This memo tracks a search through 14 crystals that contain phosphorus for a minimum direct gap of 1.14 eV, within 0.05 eV. Each candidate is run separately with PBEsol in the unnamed code.

Earlier calculations give the following formation energy for each candidate.

| candidate | formation energy (eV/atom) |
|---|---|
| AgP2 (P2_1/c) | -0.0439 |
| Al6Sb3AsP2 (Pmm2) | -0.2730 |
| AlGa3As2P2 (Cm) | -0.3955 |
| Al3Sb2P (Imm2) | -0.2387 |
| Cd2Si2AsP3 (C2) | -0.1813 |
| NaZnP (P6_3mc) | -0.3585 |
| Al2GaInBP5 (R3m) | -0.2353 |
| Al3Ga2AsP4 (R3m) | -0.4762 |
| AlGa4P5 (R3m) | -0.4427 |
| AlIn2BP4 (Cm) | -0.1077 |
| Ag5PS4I2 (Amm2) | -0.2225 |
| Al5As2P3 (Imm2) | -0.5179 |
| NaMgP (P6_3mc) | -0.4426 |
| CdSnP2 (I-42d) | -0.0948 |

Among crystals that contain phosphorus, those with a higher formation energy mostly have a smaller minimum direct gap, judging by earlier results. That shapes which candidate we try. For the first candidate, Al6Sb3AsP2, the minimum direct gap is 0.79 eV. Below target, so on to AlGa3As2P2, where the formation energy is lower (-0.3955 eV/atom). It gives 1.17 eV. This crystal fits the requirement, which wraps up the search after two runs.